The task is to find, among 12 crystals of space group R-3m, a crystal whose minimum direct gap is 4.8 eV within 0.2 eV. The calculations use r2SCAN in VASP. They are done one candidate at a time. These calculations use structures that were relaxed with PBE. The mean atomic mass is available for all candidates:

```
candidate	mean atomic mass (u)
Y2Sc5N7	35.76
BaMgC2O6	28.17
KNaCl2	33.25
Zr3PtS8	60.44
Al4C3	20.57
NaYF4	31.31
Cs5AuSb2	138.13
NaBiTe2	121.79
CaCdI2F2	74.05
SnPbTe2	145.28
KBiO2	70.02
ZrRuN2	55.08
```

For crystals of space group R-3m, mean atomic mass and minimum direct gap tend to move in opposite directions. A higher mean atomic mass mostly means a smaller minimum direct gap. This trend steers the search. We calculate KBiO2 first. Its minimum direct gap is 2.0 eV. Below the target, so we move to a lower mean atomic mass. BaMgC2O6 (28.17 u) yields 4.8 eV. This is the crystal we wanted. No further candidates are needed.